I search 11 crystals of three elements for a volume per atom of 12.719 Å³ ± 0.300 Å³, calculating one candidate after another with r2SCAN in VASP.

For guidance, here is the mean atomic mass of each candidate, known beforehand.

| candidate | mean atomic mass (u) |
|---|---|
| YAl3N4 (P-43m) | 28.23 |
| CaInGe (P-62m) | 75.84 |
| RuWO4 (P-42_1m) | 58.15 |
| Mg3NiO4 (Pm-3m) | 24.45 |
| Fe2TeSe3 (Pm) | 79.37 |
| TaVNi6 (Pmm2) | 73.01 |
| TiNiSi2 (Pmn2_1) | 40.68 |
| CaRuO3 (P6_3/mmc) | 37.83 |
| Ga2PN (C2/m) | 46.11 |
| In2Cu3Ag (Amm2) | 88.02 |
| Al4N3F3 (C2) | 20.69 |

Earlier results for crystals of three elements show that those with a higher mean atomic mass mostly have a larger volume per atom. I use this to guide the choice. The first candidate is CaInGe, and its volume per atom comes out as 24.549 Å³. That is too high, so I turn to a crystal with a lower mean atomic mass: Al4N3F3, at 20.69 u. It gives 9.630 Å³. A straight line through the last two results puts the target at a mean atomic mass of about 32.11 u. Of those left, YAl3N4 comes nearest (28.23 u), and it gives 12.165 Å³. Since the value falls short, I move to a higher mean atomic mass and choose TiNiSi2 (40.68 u). The result is 12.838 Å³. It matches the target of 12.719 Å³, and I stop after four runs.